The aim is to find the thickness of a film with (11-20) faces at which the electron affinity of MgZnSeS (P3m1) reaches 3.343 eV, to within 0.010 eV. The electron affinity is calculated with HSE06@PBE in GPAW. Each structure had first been relaxed with PBE. Calculations are available only at the following settings: 4, 6.1, 8.1 and 10.1 Å.

The first run, at 4 Å, gives 3.038 eV.

The first run was made at a setting at one end of the range, and its value was too low, so only settings on one side remain. The next run therefore uses 6.1 Å, which gives 3.170 eV.

The step was in the right direction but fell short. A run further on, at 8.1 Å, yields 3.319 eV.

Continuing in the same direction, the next run is made at 10.1 Å, and gives 3.345 eV.

The result agrees with the target of 3.343 eV within the tolerance, so the search stops here.

The following table gives each of these runs in turn, in the order in which they were carried out.

```
thickness (Å)  electron affinity (eV)
4                               3.038
6.1                             3.170
8.1                             3.319
10.1                            3.345
```